## Looking through crystals that contain germanium for the right effective hole mass

The task is to pick out, from 12 crystals that contain germanium, one with an effective hole mass of 1.88 mₑ within 0.07 mₑ. The candidates are calculated singly with LDA in SIESTA. Here is the band gap of every candidate, as found in earlier calculations.

| candidate | band gap (eV) |
|---|---|
| ZrHfTiGeO8 (I-4) | 3.1 |
| Rb3Ge3I6BrCl2 (Cm) | 0.3 |
| BaGeCO (P3m1) | 0.6 |
| Si7Ge (P-4m2) | 0.4 |
| Ge3SnO8 (Immm) | 0.9 |
| SiGe2SnO8 (Cmm2) | 1.5 |
| Mg2GeSnN4 (Pc) | 1.9 |
| Si6Ge (R3m) | 0.4 |
| HfSiGePbO8 (P-1) | 1.0 |
| HfZnGeSnO6 (R3) | 1.9 |
| Sr2SiGeO6 (Fm-3m) | 1.2 |
| HfSiGe2O8 (Pmmm) | 1.5 |

In earlier results for crystals that contain germanium, those with a larger band gap have tended to show a larger effective hole mass, and we use that to choose the next candidate. First up is Sr2SiGeO6, with an effective hole mass of 0.87 mₑ. The value is too low, so we went for Mg2GeSnN4, which has a larger band gap of 1.9 eV. It gives 0.49 mₑ. The result for Mg2GeSnN4 moved away from the target, against the rule of thumb, so the band gap is not all that matters. We carry on with the search. To bring the value up to the target, we chose a crystal with a larger band gap, namely ZrHfTiGeO8 at 3.1 eV. The result is 1.87 mₑ. This crystal meets the target of 1.88 mₑ, which completes the search.